Among 14 crystals of three elements, we look for a density of states near the Fermi level of 0.491 states/eV per atom, within 0.020 states/eV per atom. Calculations with r2SCAN+D3(BJ) in the unnamed code handle one candidate at a time. Before these calculations, the structures had already been relaxed with PBEsol.

For every candidate, the mean atomic mass is already known:

| candidate | structure | mean atomic mass (u) |
|---|---|---|
| Zr3Ag3Au2 | Pmm2 | 124 |
| Ru2SiGe | Heusler | 76 |
| Al3AsN2 | P3m1 | 31 |
| AgAu2Pt3 | Amm2 | 181 |
| Zr3Ag3Hg2 | Pmm2 | 125 |
| Al3PN2 | P3m1 | 23 |
| Zr5Al2C3 | R-3m | 55 |
| ZrTi3N4 | C2/m | 36 |
| Ir2SiGe | Heusler | 121 |
| SrCu2N2 | P2/m | 49 |
| VNF | Cmmm | 28 |
| VAsF | Cmmm | 48 |
| VPF | Cmmm | 34 |
| Al3SbN2 | P3m1 | 38 |

Past calculations on crystals of three elements point to a trend. A higher mean atomic mass mostly comes with a higher density of states near the Fermi level. This guides the choice of candidates. The first candidate is Al3PN2. Its density of states near the Fermi level comes out at 0.101 states/eV per atom. The result is too low. The next pick is Ir2SiGe, with a higher mean atomic mass of 121 u. It returns 0.490 states/eV per atom. This crystal matches 0.491 states/eV per atom closely enough. The search is over.